This section records a search among 13 crystals of space group P3m1 for one with a band gap of 3.07 eV, with a tolerance of 0.07 eV. Candidates are calculated one after another with LDA using GPAW 26.7.0. Values of the formation energy for all candidates, obtained in earlier calculations, are collected in the table below.

| candidate | formation energy (eV/atom) |
|---|---|
| Al6As5P | −0.488 |
| Si2Sn | 0.157 |
| MnFePt | 0.013 |
| GaBSb2 | 0.294 |
| MgCdS2 | −1.106 |
| ZnBeCdTe3 | −0.321 |
| TaWMo2C4 | −0.258 |
| Si7SnC8 | −0.056 |
| Si3Ge2PbC2 | 0.266 |
| Ge2Se3S | −0.195 |
| YAlO3 | −3.375 |
| Al6SbAs5 | −0.396 |
| MgGeN2 | −0.642 |

Earlier results for crystals of space group P3m1 show that those with a higher formation energy mostly have a smaller band gap. This trend, which holds for crystals of space group P3m1, guides the choice of candidates.

1. For MnFePt, the first candidate, the band gap comes out at 0.00 eV.
2. The value is too low. A crystal with a lower formation energy is taken next, YAlO3 (−3.375 eV/atom), and gives 3.10 eV.

Being within the tolerance, this crystal satisfies the search, and no further candidates are examined.